Using VASP with PBEsol, we search for the biaxial strain in the (0001) plane at which the density of W3Mo5N8 (P-6m2) equals 11.98 g/cm³, allowing 0.02 g/cm³. Runs can be performed at -2.25, -1.5, -0.75 and 0 %, but not at any intermediate setting.

Our first run is at -1.5 % and gives 12.25 g/cm³. The result so far is too high. Since stretching a crystal usually lowers its density, we move to 0 %, which gives 11.98 g/cm³. This matches the target of 11.98 g/cm³ within the tolerance, so the search ends.